# TiSi2O6 (C222): lattice parameter b controlled by pressure

For TiSi2O6 (C222), the pressure is sought at which the lattice parameter b comes to 9.26 Å (within 0.01 Å). The runs use rev-vdW-DF2 in CP2K 2026.2. The accessible settings are limited to 0, 2, 4 and 6 GPa.

A first run at 0 GPa yields 9.44 Å. 4 GPa is chosen next, because the value is too high and pressure usually shortens the lattice parameters. It gives 9.26 Å. The target 9.26 Å is met within the tolerance, and the search ends.